It was to be determined at which biaxial strain in the (001) plane the Drude plasma energy of W (bcc) comes to 8.31 eV within 0.03 eV. Calculations were performed with Elk 10.4.9 at the LDA level. The crystal structures had been relaxed beforehand with PBEsol. Calculations can be performed only at the following settings: -3, -2, -1 and 0 %.

Initially, 0 % was used, and 7.92 eV was obtained. A value below the target was obtained in the first run, which used a setting at one end of the range. The search is therefore continued on the one remaining side, with −2 %. The result is 8.30 eV. The tolerance is met, and the search is concluded with two runs in total.